For NiPdSi2 (Pmn2_1), I determine with LDA calculations in VASP the biaxial strain in the (010) plane at which the volume per atom comes to 13.200 Å³ within 0.020 Å³. For this question I was limited to -1, 0, +1 and +2 %.

At 0 %, the first calculation yields 13.036 Å³. At this point my result was too low. It is known that stretching a crystal usually gives it more volume, so the next setting I chose was +1 %, and it yielded 13.187 Å³. This is close enough to 13.200 Å³ to meet the tolerance, and I stopped there.